**Searching among crystals of space group R3m that contain sulfur for a chosen minimum direct gap**

The search here runs through 12 crystals of space group R3m that contain sulfur, looking for a minimum direct gap of 2.033 eV within 0.080 eV. Each candidate is calculated in turn with r2SCAN, using VASP. The atoms sit where a prior relaxation with PBE placed them. Known values of mean atomic mass for all candidates are collected below.

<table>
<tr><th>candidate</th><th>mean atomic mass (u)</th></tr>
<tr><td>HgPbS2</td><td>118</td></tr>
<tr><td>ZnPbS2</td><td>84</td></tr>
<tr><td>Zn4SnS5</td><td>54</td></tr>
<tr><td>YTlSeS</td><td>101</td></tr>
<tr><td>Mg2SeS</td><td>40</td></tr>
<tr><td>Zn4CdSe4S</td><td>72</td></tr>
<tr><td>Mg3Cd2TeS4</td><td>55</td></tr>
<tr><td>CdPbS2</td><td>96</td></tr>
<tr><td>Zn4CdS5</td><td>53</td></tr>
<tr><td>Ge3SnSe3S</td><td>76</td></tr>
<tr><td>Mg3PbS4</td><td>51</td></tr>
<tr><td>ZnS</td><td>49</td></tr>
</table>

Among crystals of space group R3m that contain sulfur, a higher mean atomic mass has mostly gone together with a smaller minimum direct gap in earlier results, and that pattern guides the search.

The first candidate is HgPbS2, and its minimum direct gap comes out as 0.697 eV. To bring the value up, a crystal with a lower mean atomic mass is chosen: ZnPbS2, at 84 u. It gives 1.417 eV. Going by a straight line through the last two results, the target should sit at a mean atomic mass of about 55 u. Next comes Mg3Cd2TeS4 (55 u), giving 0.792 eV. The rule of thumb fails for Mg3Cd2TeS4, whose result moves away from the target. Something besides mean atomic mass matters, so more candidates follow. Since the value is below the target, ZnS follows, its mean atomic mass of 49 u being lower. It returns 2.593 eV. Joining the last two results with a straight line points to a mean atomic mass of roughly 51 u. That makes Mg3PbS4, with 51 u, the next choice. It returns 1.972 eV. That matches the target of 2.033 eV, so this crystal is the one sought.